## Tuning the band gap of CdS (zinc blende) by biaxial strain in the (001) plane

For CdS (zinc blende), the question was at which biaxial strain in the (001) plane its band gap would equal 0.793 eV, to within 0.008 eV. Runs with PBEsol in FLEUR were made to answer it. Relaxation of the crystal structures had been carried out beforehand with PBE. Runs could be performed only at 0, +1, +2 and +3 %.

The first value obtained, at +1 %, was 0.845 eV. The value was too high. Since one run alone did not show which way to go, a second run followed at 0 %, giving 0.903 eV.

Drawing a straight line through the last two results placed the target near +1.9 %. The closest setting available was +2 %, and it gave 0.790 eV. The result lay within the tolerance of the target, so the search for 0.793 eV was complete after three runs.